# MnFe2Co4Ni5 (Pmmm): lattice parameter a against pressure

This search varies the pressure for MnFe2Co4Ni5 (Pmmm). The target is a lattice parameter a of 3.47 Å, give or take 0.01 Å. The calculations use PBEsol in the unnamed plane-wave code. Calculations can be done for 0, 4, 8 and 12 GPa and for no other setting.

At 0 GPa, the first run yields 3.49 Å. So far the result is too high. Since pressure usually shortens the lattice parameters, the next run uses 4 GPa. The result is 3.47 Å. This is within the tolerance of the target, 3.47 Å. The search ends here, after two runs.